# Which biaxial strain in the (001) plane gives ZrHfO4 (P-4m2) the band gap we want?

Here the task is to tune the biaxial strain in the (001) plane until the band gap of ZrHfO4 (P-4m2) is 6.065 eV, within 0.030 eV. The runs are done with HSE06@PBE in GPAW 26.7.0. The atomic positions and cell shapes were relaxed with PBEsol first. The available runs cover -1.2, 0, +1.2 and +2.4 %, and no other settings.

We start at −1.2 % and get 6.361 eV. With +1.2 %, the next run gives 6.067 eV. This is the only direction left, because the first run used the last setting at one end of the range and its value was too high. That meets the target of 6.065 eV within the tolerance, and the search ends.